## Tuning the lattice parameter a of Ca2CdSnCl8 (P4mm) by pressure

This protocol describes a search for the pressure at which the lattice parameter a of Ca2CdSnCl8 (P4mm) equals 4.768 Å within 0.010 Å. All runs use SevenNet-0+D3(BJ) in SevenNet. Keep in mind that calculations are possible at 0, 1.5, 3 and 4.5 GPa and at no other settings.

The first run, at 4.5 GPa, gives 4.708 Å. Known from physics: pressure usually shortens the lattice parameters. With the current value too low, the search moves to 3 GPa and obtains 4.768 Å. This lies within the tolerance around the target of 4.768 Å, so the search ends after two runs.